Among 9 crystals of two elements, one is sought whose effective electron mass equals 0.35 mₑ to within 0.01 mₑ. Candidates are calculated in turn with LDA, using FLEUR. Structural relaxation preceded these calculations and was carried out with PBEsol. The table below gives, for each candidate, the band gap obtained in earlier calculations.

```
candidate	band gap (eV)
Rb2Se (antifluorite)	1.62
CaF2 (fluorite)	7.04
Rb2O (antifluorite)	1.36
Rb2S (antifluorite)	1.79
NaCl (rock salt)	4.78
GaN (wurtzite)	1.95
SrSe (rock salt)	1.98
Rb2Te (antifluorite)	1.71
Li2Te (antifluorite)	2.34
```

The selection is guided by a trend found earlier for crystals of two elements: those with a larger band gap tend to have a larger effective electron mass. For Rb2Se, the first candidate, the calculation yields 0.29 mₑ. Being too low, this result points to a crystal with a larger band gap. The choice falls on Li2Te (2.34 eV), which yields 0.35 mₑ. Since this result is within the tolerance, the crystal in question is the one looked for.